We look for the biaxial strain in the (001) plane that brings the density of CdNi3N (Pm-3m) to 8.58 g/cm³, allowing a deviation of 0.02 g/cm³. The runs are SevenNet-l3i5 calculations carried out in SevenNet 0.13.0. Here the available settings are 0, +1, +2 and +3 %, and results exist for no others.

The search opens with a run at 0 %, which gives 8.79 g/cm³. We know that stretching a crystal usually lowers its density. With the value so far too high, this tells us to continue with +1 %, and that run yields 8.72 g/cm³. Taking the last two runs as points on a straight line puts the target at roughly +3.0 %. Running at +3 %, as near to that as the settings allow, gives 8.54 g/cm³. Because the target is enclosed by the runs at +1 % and +3 %, we try +2 % between them and find 8.64 g/cm³. Since no further setting lies between +2 % and +3 %, and neither of their results is within the tolerance of the target, no setting satisfies the condition. The closest is +3 %, which gives 8.54 g/cm³. Linear interpolation between the two results suggests that 8.58 g/cm³ would be met at about +2.6 %.